# A crystal with a set mean nearest-neighbour distance among crystals of space group C2/m

Search among 17 crystals of space group C2/m for a mean nearest-neighbour distance of 1.5178 Å within 0.0600 Å, calculating one candidate at a time with PBE in the unnamed code. Known mean atomic mass of the candidates:

| candidate | mean atomic mass (u) |
|---|---|
| Mn2P2O7 | 26 |
| SnPbTe2 | 145 |
| Sc4InN5 | 36 |
| TiNbMo2 | 83 |
| Fe3Ni2 | 57 |
| TiTaSi4 | 57 |
| Li2CO3 | 12 |
| AlGaO3 | 29 |
| Cd2P2O7 | 36 |
| Fe3Se4 | 69 |
| ZnCuO2 | 40 |
| Sc2InN3 | 41 |
| FeNi6Os | 75 |
| Ba2SrCa15 | 54 |
| Zn2Al5 | 38 |
| Na2CoRuO4 | 34 |
| Rh5Ir | 118 |

For crystals of space group C2/m, earlier results link a higher mean atomic mass mostly to a larger mean nearest-neighbour distance, which guides the next choice.

Start with Zn2Al5. Its mean nearest-neighbour distance is 2.8081 Å.

This is too high, so a crystal with a lower mean atomic mass is taken next: Li2CO3, whose mean atomic mass is 12 u. It gives 1.5540 Å.

This is the crystal sought, found after two runs.